Search over thickness of a film with (111) faces for a chosen density of states near the Fermi level in Ni3Si (Cu3Au type)

Search over the thickness of a film with (111) faces for Ni3Si (Cu3Au type), target density of states near the Fermi level 1.17 states/eV per atom, tolerance 0.01 states/eV per atom. Method PBEsol, program Quantum ESPRESSO 7.5. Structures: relaxed with PBE before these calculations. The calculations can be done at 4, 6.1, 8.1 and 10.1 Å and at no other settings.

The first calculation, at 10.1 Å, yields 0.96 states/eV per atom. The starting setting was the end of the available range, and its value was too low. The search can move in one direction only. Next: 8.1 Å, giving 1.03 states/eV per atom.

Right direction, too short a step. Run at 6.1 Å: 1.04 states/eV per atom. The step was in the right direction but fell short. At 4 Å the result is 1.17 states/eV per atom. The target was 1.17 states/eV per atom, and this result is within tolerance. Done.

Each of the runs above appears in the following table, earliest first.

```
thickness (Å)  DOS within 0.2 eV of the Fermi level (states/eV per atom)
10.1                                                                0.96
8.1                                                                 1.03
6.1                                                                 1.04
4                                                                   1.17
```